11 crystals that contain indium are candidates. Target estimated Vickers hardness: 3.2 GPa, within 0.1 GPa. Each is calculated in turn with PET-OMAD-S in UPET. The bulk modulus of each candidate is known from earlier calculations.

```
candidate      structure  bulk modulus (GPa)
InSb            wurtzite                45.3
AlGa2InP4          P-42m                75.9
GaIn2As3           I-4m2                56.1
AlIn4Sb5            Imm2                41.2
InBSb2               R3m                55.8
Al3In2Sb2P3           Cm                61.3
AlGaIn2As4          P3m1                58.9
Al2Ga5In3Sb10         Pm                46.6
Al2GaIn3N6          P3m1               155.7
Ga3InP4            I-42m                74.8
In4Sb2AsP          P-42m                48.4
```

In earlier results for crystals that contain indium, the estimated Vickers hardness is mostly higher when the bulk modulus is higher. This is used to pick candidates. Start with InBSb2. Its estimated Vickers hardness is 3.4 GPa. To bring the result down, In4Sb2AsP was tried, having a lower bulk modulus of 48.4 GPa. It gives 3.3 GPa. It is within tolerance, so this is the crystal sought.